Finding the share of As replaced by Sb that gives AlInAsP (R3m) the required density

The question is at which share of As replaced by Sb the density of AlInAsP (R3m) reaches 4.21 g/cm³, within 0.01 g/cm³. We answer it with PBE calculations in the unnamed plane-wave code. Keep in mind that the calculations are available at 0, 25, 50, 75 and 100 % and at no other settings.

A first calculation at 25 % returns 4.19 g/cm³. Too low. One run is not enough to know which way to go, so the next run is at 75 %. It gives 4.30 g/cm³. With the target bracketed by 25 % and 75 %, we choose 50 % in between. This gives 4.25 g/cm³. Neither 25 % nor 50 % gives a result within the tolerance, although the target of 4.21 g/cm³ falls between them and no setting lies in between. The nearer one is 25 %, with 4.19 g/cm³. Linear interpolation suggests the target would be reached at about 33 %.